Problem: at which biaxial strain in its plane does the minimum direct gap of Pb2SeS (single layer) reach 1.331 eV, to within 0.006 eV? We answer this with vdW-DF-cx calculations in VASP. The structures used here were not relaxed with the same method: they had been relaxed with PBEsol beforehand. Keep in mind that calculations are available only at 0, +0.5, +1 and +2 %, so the answer has to be one of these settings.

At +1 %, the first calculation yields 1.388 eV. This is too high, and one run does not tell us which way to go. A second run at +0.5 % gives 1.362 eV.

A straight line through the last two runs reaches the target at about -0.10 %. The nearest available setting is 0 %, which gives 1.334 eV. This meets the target of 1.331 eV within the tolerance, so no further runs are needed.